# Si3Ge5 (Pmm2): the biaxial strain in the (100) plane that gives a wanted maximum zone-centre phonon frequency without LO shift

We searched for the biaxial strain in the (100) plane that brings the maximum zone-centre phonon frequency without LO shift of Si3Ge5 (Pmm2) to 477.5 cm⁻¹ within 2.0 cm⁻¹, using Tersoff in LAMMPS. The possible settings are -1.5, -0.75, 0, +0.75 and +1.5 %, and no others.

First result: 484.7 cm⁻¹, at +0.75 %. This exceeds the target, but a single run cannot show the direction. At 0 %, the second run yields 496.1 cm⁻¹. From a straight line through the last two runs, the estimate is +1.22 %. The run at +1.5 %, nearest to it, gives 473.3 cm⁻¹. No available setting reaches 477.5 cm⁻¹ within tolerance. It lies between the results for the neighbours +0.75 % and +1.5 %, of which +1.5 % is closer, with 473.3 cm⁻¹. A straight line between them gives about +1.22 %.

The runs described above, in sequence:

\begin{tabular}{lr}
\hline
strain (\%) & max. phonon at Γ, no LO shift (cm⁻¹) \\
\hline
0.75 & 484.7 \\
0 & 496.1 \\
1.5 & 473.3 \\
\hline
\end{tabular}